## Adjusting shear strain ε_xy to reach a target energy above the undeformed crystal in GaN (zinc blende)

For GaN (zinc blende), the shear strain ε_xy is sought at which the energy above the undeformed crystal equals 0.7 meV/atom to within 0.2 meV/atom. The calculations employ r2SCAN and were run in the unnamed code. Only the settings +0.29, +0.57, +0.86, +1.14, +1.43, +1.71 and +2 % are open to calculation in the present work.

The initial run was made at +1.71 % and produced 6.7 meV/atom. Because the energy rises as the crystal is deformed further, a value that is too high indicates which side of the range to pursue. The run at +1.14 % was chosen on that basis and yields 3.0 meV/atom. The last step went in the right direction but not far enough, so the next run was made further on, at +0.86 %. It gave 1.7 meV/atom. As the last step did not go far enough, though in the right direction, the next setting was +0.29 %. It produced 0.2 meV/atom. Since the target falls between the values obtained at +0.29 % and +0.86 %, an intermediate setting, +0.57 %, was chosen next. The result was 0.7 meV/atom. This lies within the tolerance of the target, and the search is concluded after five runs.